Aim of this series: the share of Ti replaced by La giving TiO2 (rutile) a lattice parameter c of 3.288 Å within 0.020 Å, found from runs with PBEsol in the unnamed code. We could run the calculations at 0, 6.25, 12.5 and 25 %, and at no other settings.

Run 1 was made at 12.5 % and gave 3.043 Å. Too low. With only one point the direction was not known, so a second run followed at 0 %, giving 2.939 Å. Stepping the wrong way had made things worse, so 25 %, on the opposite side, was tried next and gave 3.293 Å. The search ended here, since the result was inside the tolerance. Total: three runs.